# Screening crystals that contain gallium by effective electron mass

The aim is to find, among 11 crystals that contain gallium, one with an effective electron mass of 0.05 mₑ, within 0.01 mₑ. Candidates are calculated one by one with PBEsol in Quantum ESPRESSO.

Known values of the band gap, from earlier calculations:

| candidate | band gap (eV) |
|---|---|
| Mg4Ga2O7 (P6_3/mmc) | 2.571 |
| YGa2N3 (P3m1) | 1.314 |
| Zn3Al2GaIn3O12 (Cm) | 1.601 |
| AlGaSe3 (Cc) | 1.444 |
| Al5GaN6 (Amm2) | 2.788 |
| Al2Ga2InAs5 (I-4m2) | 0.584 |
| Y2GaInN4 (R3m) | 1.015 |
| Al4GaBN6 (Cm) | 3.829 |
| Al3Ga2InAs3P3 (P1) | 1.040 |
| Ga3In2P5 (C2) | 1.216 |
| Ga4As3P (Amm2) | 0.692 |

Among crystals that contain gallium, a larger band gap has mostly gone with a larger effective electron mass in earlier results. The choice follows this trend.

1. Zn3Al2GaIn3O12 comes first. Its effective electron mass is 0.23 mₑ.
2. Above the target. Al2Ga2InAs5 has a smaller band gap, 0.584 eV, and gives 0.05 mₑ.

The result lies within the tolerance, so this is the crystal being sought.